### Finding a crystal with a set effective electron mass among crystals that contain tin

To find an effective electron mass of 1.32 mₑ, within 0.04 mₑ, among 13 crystals that contain tin, we calculate the effective electron mass of single candidates in turn, with PBEsol in VASP.

For each candidate, the table lists the minimum direct gap from earlier calculations.

| candidate | structure | minimum direct gap (eV) |
|---|---|---|
| CsLiSnN2 | P-4m2 | 0.79 |
| BaZrSn2O7 | Imma | 2.32 |
| Sn3CO8 | C2 | 1.77 |
| CaCu2SnSe3S | Cm | 0.45 |
| Mg2SiSnO6 | Cm | 2.27 |
| ZrHf2SnO8 | P1 | 3.40 |
| Rb2SrSnIBr5 | Pmmm | 1.14 |
| HfSnPb2O6 | P4/m | 2.30 |
| KSn2BiO6 | Amm2 | 2.15 |
| LaTiAlSnO6 | F-43m | 2.08 |
| Ba3Ti2SnO9 | Cmm2 | 2.47 |
| Sn3P4 | P-43m | 0.77 |
| KGaSnO4 | P6_3 | 2.40 |

To choose the next candidate, we use a trend seen in earlier results for crystals that contain tin: where the minimum direct gap is larger, the effective electron mass is mostly larger as well.

The first candidate is Mg2SiSnO6, and its effective electron mass comes out as 0.40 mₑ. The value lies below the target. Moving to a larger minimum direct gap, we calculate ZrHf2SnO8, whose minimum direct gap is 3.40 eV, and get 1.32 mₑ. This crystal meets the requirement, which completes the search.